Among 13 crystals of three elements, a crystal is sought whose band gap lies within 0.20 eV of 0.83 eV. The band gap is obtained candidate by candidate from G0W0@PBE calculations in VASP. All calculations start from structures that had previously been relaxed with PBEsol. The table below gives the known mean atomic mass for every candidate.

```
candidate	structure	mean atomic mass (u)
HfSi2C3	Cmc2_1	45.1
AlGa5N6	P3m1	38.3
Li2CuI3	P-3m1	76.4
ScHO2	Pmn2_1	19.5
HfGeO4	Pmmn	52.5
Al3Sb2P	Imm2	59.2
AlIn2Sb3	P3m1	103.7
LiNbO3	R3c	29.6
FeAsCl	Pmn2_1	55.4
K2Sn2O3	R-3m	51.9
Al2GaN3	P-3m1	27.6
AlB2As3	Imm2	45.6
Zn4TeSe3	P3m1	78.3
```

The choice among the candidates draws on earlier results for crystals of three elements, in which those with a higher mean atomic mass mostly have a smaller band gap.

The first candidate is LiNbO3, whose band gap comes out as 5.00 eV. Because the result is too high, a candidate with a higher mean atomic mass followed, namely Zn4TeSe3 with 78.3 u. The calculated value is 1.41 eV. The last result is too high, so a crystal with a higher mean atomic mass was taken next: AlIn2Sb3, with a mean atomic mass of 103.7 u. It gave 0.70 eV. As this agrees with the target of 0.83 eV, the crystal in question is the one sought, found after three runs.